# Tuning the minimum direct gap of SiGe5N8 (Pm) by biaxial strain in the (001) plane

For SiGe5N8 (Pm), which biaxial strain in the (001) plane gives a minimum direct gap of 2.893 eV, within 0.010 eV? Each run is an r2SCAN calculation in GPAW 26.7.0. The set of possible settings is fixed. It consists of -0.8, 0, +0.8 and +1.6 %.

A first calculation at 0 % yields 3.092 eV. Too high. A single run cannot tell which way to go. The next run is at +1.6 %: 2.893 eV. The value 2.893 eV at +1.6 % is within tolerance. The search ends after two runs.